# Tuning the density of ScTaO4 (P2_1) through the biaxial strain in the (100) plane

The question was which biaxial strain in the (100) plane brings the density of ScTaO4 (P2_1) to 7.2 g/cm³, give or take 0.1 g/cm³. I answered it with LDA runs in SIESTA. The calculations can only be done at 0, +1.5, +3 and +4.5 %, so those are the values to pick from.

The starting point was 0 %, which gave 7.7 g/cm³. The value so far is too high. We know that stretching a crystal usually lowers its density. So I tried +1.5 % next. It gives 7.5 g/cm³. The step helped but fell short. So I went further, to +3 %. That gave 7.4 g/cm³. The last step moved toward the target without reaching it. A run further along, at +4.5 %, gave 7.2 g/cm³. This lies within the tolerance of the target. The search took four runs.